To find the biaxial strain in the (001) plane giving NaCrO2 (C2/m) an effective hole mass of 3.07 mₑ (tolerance 0.01 mₑ), a series of mBJ calculations was carried out in VASP. These calculations start from structures that had already been relaxed with PBEsol. The settings open to calculation are limited to -3, -1.5, 0, +1.5 and +3 %.

The initial calculation, at 0 %, returns 2.92 mₑ. This is too low, and a single run does not show which way to move, so a second run is made at -3 %. It gives 3.07 mₑ. As this is within the tolerance around the target, the search ends.